Using GPAW and PBE, we look for the biaxial strain in the (100) plane at which the calculated strain normal to the plane of Na3AsS4 (P-42_1c) equals 0.795 %, allowing a deviation of 0.100 %. The calculations in this exercise can only be run at the following settings: -2.4, -1.2, +1.2 and +2.4 %.

At −2.4 %, where we start, the calculation gives 1.578 %. Since the value is too high and a crystal that is stretched in a plane usually gets thinner across it, there is no need to test settings on the other side. The next run, at +1.2 %, produces −0.680 %. If we draw a straight line through the two most recent results, it meets the target near −1.2 %. We therefore run at −1.2 %, the closest setting we can use, and get 0.738 %. This meets the target of 0.795 % within the tolerance, and the search is complete.